Here is a search problem. Which of these 11 point defects in crystals that contain carbon has a change in volume per atom of −1.59 % to within 0.10 %? We answer it with UPET 0.3.1 at the PET-OMAD-S+D3(BJ) level, one candidate after another.

The table below lists the distance to the site's neighbours of each candidate, known from earlier calculations.

| candidate | crystal structure | defect | mean distance to neighbours (Å) |
|---|---|---|---|
| GeSiC2 | P-6m2 | N-doped, cell of 36 atoms | 1.8018 |
| TiSiC2 | P6_3mc | 25% Sb | 2.0895 |
| Si7Ge2C3 | Cm | As-doped, cell of 36 atoms | 2.3474 |
| Ta2NbVC2 | P3m1 | 16.7% Ti | 2.1028 |
| SiC | P6_3mc | B-doped, cell of 32 atoms | 1.9162 |
| Ti4GeC3 | P-43m | Sb-doped, cell of 32 atoms | 2.5315 |
| SiSnC2 | P3m1 | 12.5% B | 1.8368 |
| Mg2C | antifluorite | Ga-doped, cell of 24 atoms | 2.2464 |
| Si5SnC6 | R3 | N-doped, cell of 24 atoms | 1.9676 |
| Si7Ge6C | R3 | Ga-doped, cell of 28 atoms | 2.3788 |
| GeC | P3m1 | B-doped, cell of 30 atoms | 1.7319 |

Among point defects in crystals that contain carbon, a larger distance to the site's neighbours has mostly gone with a larger change in volume per atom in earlier results, which tells us where to look.

1. Starting with Ga-doped Si7Ge6C, we get 0.32 %.
2. Too high a result points to a smaller distance to the site's neighbours, and Ta2NbVC2 with 16.7% Ti, at 2.1028 Å, is calculated next, yielding 0.58 %.
3. So Ta2NbVC2 with 16.7% Ti did not behave as the rule of thumb predicts. The distance to the site's neighbours does not tell the whole story, but we continue the search. Since the result exceeds the target, the next candidate has a smaller distance to the site's neighbours. This is SiSnC2 with 12.5% B (1.8368 Å), which gives −1.58 %.

This crystal meets the target, and we have found it after three runs.